## Selection of a crystal from crystals of space group Imm2 by its mean nearest-neighbour distance

We screen 11 crystals of space group Imm2 for a mean nearest-neighbour distance of 2.0837 Å, allowing 0.0300 Å, with sequential rev-vdW-DF2 calculations in VASP.

For every candidate, the mean atomic mass is already known and appears in the table below.

```
candidate	mean atomic mass (u)
Mo2Te3Se	108.9
Ta2AsP	116.9
TaMo3S8	60.4
Ti3WTe8	112.4
AlB3P4	22.9
VW2SnS8	66.2
AlPd3Pb2I2	126.8
AlGaB2P4	30.3
TiSi2C3	23.3
Ge3C2	48.4
Ta3NbSe8	105.6
```

We select candidates using earlier results for crystals of space group Imm2, in which a higher mean atomic mass mostly accompanies a larger mean nearest-neighbour distance.

For AlPd3Pb2I2, the first candidate, the calculation gives 2.7794 Å.

The value exceeds the target. We therefore choose Ge3C2, whose mean atomic mass is lower at 48.4 u, and obtain 2.0890 Å.

The crystal thus meets the target of 2.0837 Å, and no further candidate is needed.